Starting from 12 films that contain silicon, candidates were calculated one by one with PBEsol in the unnamed code to find one with a work function of 4.97 eV, within 0.05 eV.

The table below lists the mean nearest-neighbour distance of the candidates, taken from earlier calculations.

| candidate | crystal structure | film | mean nearest-neighbour distance (Å) |
|---|---|---|---|
| Co2PdSi6(10-10) | P-3m1 | 6.5 Å | 2.2801 |
| Ti2NiPtSi2(100) | Pmn2_1 | 5.6 Å | 2.3841 |
| HfPtSi(110) | Pnma | 8.3 Å | 2.4850 |
| TiNiSi(100) | Pnma | 6.1 Å | 2.3314 |
| NiPdSi4(11-20) | R-3m | 5.9 Å | 2.3488 |
| HfTiSiGe(010) | Pm | 16.5 Å | 2.5368 |
| Y2Sc2Si3(11-20) | P-6m2 | 9.4 Å | 2.6356 |
| ZrTiSi2(010) | Pmn2_1 | 6.7 Å | 2.4805 |
| Pd2Si(10-10) | P-62m | 22.4 Å | 2.4332 |
| BaPt4Si4(001) | I4/m | 6.9 Å | 2.4693 |
| NiPdSi(010) | Amm2 | 11.2 Å | 2.3192 |
| Mn2FeCoPd2Si2(110) | – | 8 Å, Co at the surface | 2.4276 |

The choice of the next candidate was guided by earlier results for films that contain silicon: in these, a larger mean nearest-neighbour distance was mostly found together with a smaller work function. The first candidate was ZrTiSi2(010), with a work function of 2.74 eV. The result was below the target, and the next candidate was chosen with a smaller mean nearest-neighbour distance. This was Co2PdSi6(10-10) (2.2801 Å), which gave 4.98 eV. This was the crystal that had been looked for, and the search ended after two runs.